There are 10 films with (010) faces to choose from. We look for one with an electron affinity of 3.16 eV, within 0.10 eV. The electron affinity is calculated with r2SCAN in GPAW 26.7.0, one candidate at a time.

The band gap of each candidate was calculated earlier. The next table gives these values.

```
candidate        crystal structure    film  band gap (eV)
SnSiO4(010)                   Cmmm   6.4 Å            2.4
CaCl2(010)                    Pnnm   9.6 Å            5.9
PbSnS2(010)                   Amm2  10.2 Å            1.2
In3AsP2(010)                  Imm2  18.9 Å            1.0
Zn2SiO4(010)                  Pbam   9.4 Å            2.6
CaF2(010)                   Pmc2_1  16.7 Å            6.5
Al2GaSb2As(010)               Imm2  19.1 Å            0.8
Al4Sb2AsP(010)                  Cm   6.2 Å            0.4
BaAg2SnS4(010)                I222  10.7 Å            1.6
CaCd2C3N6(010)                C2/m   5.3 Å            2.7
```

Earlier data on films with (010) faces help here. In these, the electron affinity is mostly smaller where the band gap is larger. This tells us which candidate to try.

First comes PbSnS2(010). The calculated electron affinity is 3.82 eV.

We are above the target. Next is SnSiO4(010), with a larger band gap of 2.4 eV. Its result is 5.47 eV.

The value for SnSiO4(010) is further from the target than before. The band gap alone does not decide the outcome. We keep searching. We are above the target. Next is CaF2(010), with a larger band gap of 6.5 eV. Its result is 1.78 eV.

This is too low. So we pick a crystal with a smaller band gap: CaCd2C3N6(010), with 2.7 eV. It gives 2.65 eV.

The last result is too low. We therefore try Zn2SiO4(010), whose band gap of 2.6 eV is smaller. This gives 3.14 eV.

The result is close enough to the target. This crystal is the answer.